The aim was to find, among 8 crystals of space group P3m1, a crystal with a Fermi velocity of 3.101 ×10⁵ m/s within 0.070 ×10⁵ m/s. Calculations used PBE in Elk, one candidate after another. We took the structures from earlier relaxations with PBEsol. For each candidate, the table gives the known mean atomic mass.

```
candidate  mean atomic mass (u)
NbMoCN                       54
TaNbSi                      101
TaNbC                        95
TaNbGe                      115
SnSbCl                       92
NbVN2                        43
TiCrN                        38
AlNiRu                       62
```

For crystals of space group P3m1, earlier results show that the Fermi velocity is mostly higher where the mean atomic mass is higher. The search made use of this. TaNbC was calculated first. It gives 3.496 ×10⁵ m/s. The result exceeds the target. SnSbCl, with its lower mean atomic mass of 92 u, gives 3.139 ×10⁵ m/s. It is therefore the crystal we were looking for. The search took two runs.